## Finding a crystal of chosen density of states near the Fermi level among crystals that contain iridium

The aim is to find, among 10 crystals that contain iridium, one with a density of states near the Fermi level of 0.797 states/eV per atom, to within 0.030 states/eV per atom. The density of states near the Fermi level is calculated with PBE in SIESTA 5.4.2, one candidate at a time. The crystal structures had been relaxed beforehand with PBEsol.

The candidates are listed below with their mean atomic mass, which is already known.

| candidate | structure | mean atomic mass (u) |
|---|---|---|
| Ir6GeAs | R-3m | 163 |
| AlCoIr2 | P3m1 | 118 |
| Mg3Ir | P6_3/mmc | 66 |
| Al6PtIr2 | Pmmm | 82 |
| IrMo | Pmma | 144 |
| CuPtIr | half-Heusler | 150 |
| TiIrO4 | Cmmm | 51 |
| AlFe2Ir | P4/mmm | 83 |
| TiIrSi2 | P2_1/m | 74 |
| VIr3 | Cu3Au type | 157 |

In crystals that contain iridium, as earlier results show, a higher density of states near the Fermi level mostly accompanies a higher mean atomic mass. The search uses this as a guide.

The first candidate is VIr3, with a density of states near the Fermi level of 0.540 states/eV per atom.

That is too low. The next candidate has a higher mean atomic mass: Ir6GeAs (163 u), which gives 0.800 states/eV per atom.

This crystal is the one sought, and the search ends.